The task is to find, among 12 selenium-doped crystals, one whose substitution energy is 5.33 eV to within 0.20 eV. Each candidate is calculated in turn with PBEsol in Quantum ESPRESSO.

From earlier calculations we already know the change in volume per atom of every candidate. These values are collected in the following table.

```
candidate   crystal structure                                                             defect  change in volume (%)
ScInN2                 P4/mmm                                         Se-doped, cell of 32 atoms                   4.9
InPd5P                 P4/mmm                                         Se-doped, cell of 28 atoms                   1.5
TlCl                     Cmcm                                         Se-doped, cell of 24 atoms                  -0.6
Si2GeN4                P2_1/m                                         Se-doped, cell of 28 atoms                   1.8
HfN                 rock salt                                         Se-doped, cell of 32 atoms                   4.4
CuS                  P6_3/mmc                                         Se-doped, cell of 36 atoms                   1.4
Sr2AsF                 P4/mmm  Se-doped, −3% biaxial strain in the (001) plane, cell of 32 atoms                  -0.2
LiH2BrO                  Cmcm                                         Se-doped, cell of 40 atoms                   0.0
TiN                 rock salt                                         Se-doped, cell of 32 atoms                   5.2
Tl3AsS3                   R3m                                         Se-doped, cell of 28 atoms                  -0.7
AlIn2Sb2As               P3m1                                         Se-doped, cell of 24 atoms                  -0.7
KCu4S3                 P4/mmm                                         Se-doped, cell of 32 atoms                   1.0
```

Earlier results for selenium-doped crystals show that those with a larger change in volume per atom mostly have a higher substitution energy. We use this to guide the choice.

For Se-doped CuS, our first candidate, the calculation gives 0.59 eV. That is too low, so we turn to a crystal with a larger change in volume per atom: Se-doped ScInN2, with 4.9 %. It gives 2.42 eV. To bring the result up, we pick a crystal with a larger change in volume per atom, namely Se-doped TiN at 5.2 %. The calculation gives 5.23 eV. This result agrees with 5.33 eV within the tolerance, and the search ends with this crystal after three runs.